**Finding a crystal with a target maximum zone-centre phonon frequency without LO shift among crystals that contain antimony**

The task is to find a maximum zone-centre phonon frequency without LO shift of 207.68 cm⁻¹, within 7.00 cm⁻¹, among 9 crystals that contain antimony. Candidates are calculated one at a time using r2SCAN+SOC in the unnamed plane-wave code. For every candidate, the mean atomic mass is known beforehand and given below.

```
candidate     structure  mean atomic mass (u)
ZnSnSb2           P-4m2                   107
InSb        zinc blende                   118
Ga4SbAsP2           R3m                    67
ScSb          rock salt                    83
YPtSb      half-Heusler                   135
In4SbAsP2           R3m                    90
Ga3In2Sb5            C2                   105
Al4SbAsP2           R3m                    46
GaSb        zinc blende                    96
```

Candidates are chosen using a trend seen in earlier results for crystals that contain antimony. Those with a higher mean atomic mass mostly show a lower maximum zone-centre phonon frequency without LO shift.

Starting with Al4SbAsP2, we obtain 452.49 cm⁻¹. The result exceeds the target. We move to a higher mean atomic mass and take InSb (118 u), which yields 173.38 cm⁻¹. A linear estimate from the last two results gives a mean atomic mass of about 109 u. The closest remaining candidate is ZnSnSb2, at 107 u, which yields 198.17 cm⁻¹. Linear estimate from the last two results: a mean atomic mass of about 103 u. The nearest remaining candidate, Ga3In2Sb5 at 105 u, gives 211.94 cm⁻¹. This is within the tolerance, so this crystal is the one sought.